A target minimum direct gap among crystals that contain nitrogen

The aim is to find, among 8 crystals that contain nitrogen, a crystal whose minimum direct gap is 1.65 eV within 0.10 eV. Each candidate is calculated in turn with WC in FLEUR. The structures used here had earlier been relaxed with PBE.

The mean atomic mass of each candidate is already known:

| candidate | structure | mean atomic mass (u) |
|---|---|---|
| AlGaBN3 | P3m1 | 25 |
| YScGa4N6 | Cm | 41 |
| BN | wurtzite | 12 |
| GaInBN3 | P3m1 | 40 |
| SrMg2N2 | P-3m1 | 33 |
| YSc2InN4 | I-4m2 | 44 |
| B2PN | P3m1 | 17 |
| GaSbN2 | P3m1 | 55 |

The choice rests on earlier results for crystals that contain nitrogen, in which a higher mean atomic mass mostly comes with a smaller minimum direct gap.

First up is GaInBN3, with a result of 0.72 eV.

Too low, so the search moves to a lower mean atomic mass. SrMg2N2, at 33 u, gives 1.66 eV.

This crystal meets the target within the tolerance, which ends the search.